We seek the biaxial strain in the (010) plane that brings the density of CoPbH3 (Cmcm) to 7.73 g/cm³. The tolerance is 0.02 g/cm³. Calculations use rVV10 in VASP. Calculations are available only at -1.2, 0, +1.2 and +2.4 %.

The first run, at 0 %, gives 7.60 g/cm³.

The value so far is too low. Since stretching a crystal usually lowers its density, the next run uses -1.2 %. It gives 7.73 g/cm³. It matches the target of 7.73 g/cm³ within the tolerance. No further runs are needed.